Screening crystals of four elements by maximum zone-centre phonon frequency without LO shift

Problem: which of 13 crystals of four elements has a maximum zone-centre phonon frequency without LO shift of 222.70 cm⁻¹, within 20.00 cm⁻¹? The maximum zone-centre phonon frequency without LO shift is calculated with PET-MAD-S 1.6 in UPET, one candidate at a time. From earlier calculations, the candidates have the bulk moduli shown in the table.

```
candidate    structure  bulk modulus (GPa)
AlGaTlSb3         P3m1                  46
TiNbCN          P4/mmm                 253
NaSr2SiI          P4mm                  17
Ti2NbMoC4         P2/m                 250
Li2In3Sn2Pb       Pmmm                  41
TiAlCuW          F-43m                 154
Mg3Zn3Te5Se       P3m1                  41
Al5GaP2N4         P3m1                 147
ZrNb4C2N3         R-3m                 252
Be3Cd4Te6Se        R3m                  45
In4SbAsP2           Cm                  56
Zr2HfCN2        I4/mmm                 210
ZrTi2WSi8         Amm2                 140
```

Earlier results for crystals of four elements show that those with a higher bulk modulus mostly have a higher maximum zone-centre phonon frequency without LO shift. This guides the choice of the next candidate. First comes Al5GaP2N4. Its maximum zone-centre phonon frequency without LO shift is 758.75 cm⁻¹. Above the target: a lower bulk modulus is needed, and Li2In3Sn2Pb, at 41 GPa, gives 226.47 cm⁻¹. The search therefore ends here, after two runs, with the crystal that reaches 222.70 cm⁻¹.